**Which biaxial strain in the (100) plane gives ZrPtSe2S2 (C2/m) the in-plane stress we want?**

At which biaxial strain in the (100) plane does the in-plane stress of ZrPtSe2S2 (C2/m) reach 1.128 GPa, within 0.100 GPa? I answer this with LDA calculations in SIESTA. Runs are available at -1, -0.5, +0.5 and +1 % and at no other setting.

I begin with -1 %, which yields -1.207 GPa. The current result is too low. I use the fact that more stretching needs more tensile stress to choose the side, and run +0.5 %. The result is 0.593 GPa. The linear estimate from the last two runs is about +0.95 %. I use +1 %, the nearest available setting, which gives 1.177 GPa. This meets the target of 1.128 GPa within the tolerance, and the search stops.